# Biaxial strain in the (100) plane as a control parameter for the mean nearest-neighbour distance of Sb2Se3 (Pnma)

At which biaxial strain in the (100) plane does Sb2Se3 (Pnma) reach a mean nearest-neighbour distance of 2.6520 Å, within 0.0003 Å? We determine this by PET-MAD-S 1.6+D3(BJ) calculations with UPET. In this protocol, the allowed settings are fixed to -1.5, -0.75, 0, +0.75 and +1.5 %. Intermediate settings cannot be run.

The first run, at +0.75 %, gives 2.6454 Å. That is too low. With one run we cannot tell which way to go, so a second run is made at +1.5 %. It gives 2.6422 Å. A straight line through the two latest points gives about -0.80 %. We run the nearest available setting, -0.75 %, and get 2.6511 Å. Right direction, not far enough. A run at -1.5 % gives 2.6528 Å. The target of 2.6520 Å is enclosed by the results for -1.5 % and -0.75 %, two neighbouring settings, but the tolerance is met by neither. The nearer result belongs to -1.5 % and is 2.6528 Å. If one joins the two results by a straight line, it crosses the target at about -1.15 %.